For 12 crystals that contain boron, the mean nearest-neighbour distance is calculated with PBEsol in VASP 6.6.1, candidate by candidate, until one reaches 2.126 Å within 0.020 Å.

The table below gives the known mean atomic mass for every candidate.

```
candidate  structure  mean atomic mass (u)
Ru2MoB4         Immm                    49
Li2BC2        I4/mmm                    10
KNa2BN2       I4/mmm                    21
Fe2CoPtB2       Pma2                    65
LaPt2B2C      I4/mmm                    94
BPO4              P1                    18
ScBN2           C2/m                    21
Sc5BN6           R32                    27
Co2W2BAs      Pmn2_1                    95
InB3P4         I-42m                    34
Ga5BAs2N4       P3m1                    47
AlIn2BN4         I-4                    40
```

Among crystals that contain boron, a higher mean atomic mass mostly goes with a larger mean nearest-neighbour distance, according to earlier results. This guides the choice of candidates.

The search starts with Ga5BAs2N4, which gives 1.941 Å.

With the value too low, Fe2CoPtB2 follows, with a higher mean atomic mass of 65 u. It yields 2.140 Å.

This crystal is the one that was looked for, and the search ends after two runs.